**Searching crystals of space group C2 for a target band gap**

To find which of 10 crystals of space group C2 reaches a band gap of 2.167 eV within 0.100 eV, calculations with PBEsol+D3 in GPAW are made candidate by candidate. The structures used here had been relaxed beforehand with PBEsol.

The table below lists the mean atomic mass, already known, for each candidate.

```
candidate	mean atomic mass (u)
SiSnSe4	77.1
Ge2SnO6	40.0
NaCuH2O2	20.1
CsCuH2O2	38.4
Ge4SnPb5C2	122.4
MgIn2Se2S2	68.0
KCuH2O2	22.8
Ge4Sn5PbC2	92.9
RbCuH2O2	30.5
Si3GeO8	23.7
```

For crystals of space group C2, earlier results indicate that the band gap is mostly smaller where the mean atomic mass is higher. The search uses this as a guide.

For Ge4Sn5PbC2, the first candidate, the result is 0.000 eV.

The value falls short, so the choice falls on a lower mean atomic mass: Ge2SnO6 (40.0 u) yields 2.599 eV.

Next, because the value is too high, comes MgIn2Se2S2, whose mean atomic mass of 68.0 u is higher. Its result is 1.480 eV.

No crystal was found. According to the guiding rule and the values computed so far, the wanted structure should have a mean atomic mass between 40.0 u and 68.0 u, but no untried candidate has a value in that range. The closest result was the 2.599 eV obtained for Ge2SnO6.